The maximum zone-centre phonon frequency without LO shift of MgTe (wurtzite) should come to 268.17 cm⁻¹ (tolerance 1.00 cm⁻¹). The biaxial strain in the (0001) plane is varied, and each setting is calculated with PBEsol in VASP 6.6.1. We can set up runs at -2.4, -1.2, 0, +1.2 and +2.4 % and at no other setting.

Beginning with 0 %, the value comes out at 261.12 cm⁻¹. The value is below the target. To learn the direction, +2.4 % is tried next and gives 247.88 cm⁻¹. On a linear estimate the target lies at about -1.3 %. The closest setting that can be run is -1.2 %: 268.02 cm⁻¹. This meets the target of 268.17 cm⁻¹. Search ends.